We look for the pressure that brings the density of states near the Fermi level of Bi (P4/nmm) to 0.520 states/eV per atom within 0.004 states/eV per atom, using revPBE in FLEUR MaX-R8.1. A relaxation with PBE provides the crystal structures used here. Runs are possible at 0, 1.5, 3 and 4.5 GPa, and at no other setting.

We begin with 3 GPa. The result is 0.555 states/eV per atom. This exceeds the target, and one point cannot tell the direction. A second run at 0 GPa gives 0.604 states/eV per atom.

A straight line through the last two runs reaches the target at about 5.1 GPa. The nearest available setting, 4.5 GPa, gives 0.521 states/eV per atom. With this run the target 0.520 states/eV per atom is met within the tolerance. The search is complete after three runs.